The search covers 12 crystals that contain phosphorus and looks for a band gap of 4.9 eV ± 0.2 eV. Each candidate gets its own PBE+D3(BJ) calculation in VASP 6.6.1. The geometries are those relaxed beforehand with PBE. The following list shows the mean atomic mass, known for all candidates.

| candidate | structure | mean atomic mass (u) |
|---|---|---|
| MgGeBiP | R3m | 84.2 |
| Li3PSe3S | Cm | 40.1 |
| Ga2In3As2P3 | Cm | 72.7 |
| GaInP2 | R-3m | 61.6 |
| AlPO4 | P3_221 | 20.3 |
| GaIn2As2P | P3m1 | 80.0 |
| Al5As2P3 | R3m | 37.8 |
| Ga5As2P3 | R3m | 59.1 |
| AlGaPN | Pm | 35.4 |
| AlGaIn2P4 | P3m1 | 56.3 |
| AsPO5 | Cc | 26.6 |
| RbPH2O4 | P2_1/m | 22.8 |

For crystals that contain phosphorus, earlier results link a higher mean atomic mass to a smaller band gap in most cases. The search uses this to pick candidates. The first calculation treats Al5As2P3 and yields 1.3 eV. Since the value is too low, we choose AlPO4, whose mean atomic mass is lower at 20.3 u. Its result is 5.6 eV. A straight line through the last two results puts the target at a mean atomic mass of about 23.1 u. Of the remaining candidates, RbPH2O4 comes closest (22.8 u) and gives 5.0 eV. This crystal meets the target of 4.9 eV. The search ends after three runs.